At which share of Ga replaced by Al does the formation energy of Ga8Te3Se3S2 (Pm) come to −0.6000 eV/atom, within 0.0050 eV/atom? Runs with r2SCAN+D3(BJ) in VASP were made to find out. The set of settings was fixed in advance at 0, 25, 62.5, 87.5 and 100 %, so runs could be made at these values only.

At 62.5 %, the first run gave −0.6648 eV/atom. The value was too low. With only one run, the direction was unknown, so a second run followed at 0 %, giving −0.5762 eV/atom.

A linear estimate from the last two runs put the target at about 17 %. The run was made at 25 %, the nearest available, and gave −0.6023 eV/atom. This was within the tolerance, and the search ended after three runs.